Matching a target band gap within crystals that contain indium

To find which of 14 crystals that contain indium has a band gap of 1.91 eV within 0.09 eV, candidates are calculated one at a time with PBE in CP2K. The geometries come from an earlier relaxation with PBEsol.

The table below gives the mean atomic mass of every candidate, which is known in advance.

| candidate | mean atomic mass (u) |
|---|---|
| AlIn2PN2 (Pm) | 52.6 |
| ScAlInN3 (Imm2) | 38.1 |
| RbInBrCl (P4mm) | 78.9 |
| InSb2AsTe4Se2 (Imm2) | 110.2 |
| In2AuCl3 (P-3m1) | 88.8 |
| Ga2InN3 (P3m1) | 49.4 |
| GaIn4As4P (Imm2) | 86.0 |
| ScIn2N3 (P-3m1) | 52.8 |
| AlInAs2 (P3m1) | 72.9 |
| Sc4InN5 (R-3m) | 36.5 |
| CaAlInO4 (R3m) | 35.1 |
| In4Te (P-42_1c) | 117.4 |
| GaIn6Te6Se (R3m) | 114.5 |
| GaInO3 (R3) | 46.5 |

The choice is guided by a trend seen in earlier results for crystals that contain indium: those with a higher mean atomic mass mostly show a smaller band gap.

1. Starting with In4Te, the band gap comes out at 0.00 eV.
2. The value falls short of the target. Next is AlIn2PN2, which has a lower mean atomic mass (52.6 u), and it gives 0.00 eV.
3. The result is below the target. The next candidate, CaAlInO4, has a lower mean atomic mass of 35.1 u and gives 2.23 eV.
4. On a straight line through the two latest results, the target corresponds to a mean atomic mass near 37.6 u. Next is ScAlInN3, the closest of those left at 38.1 u. It gives 1.91 eV.

Since the value is within the tolerance, this crystal is the answer, and no further crystals need to be checked.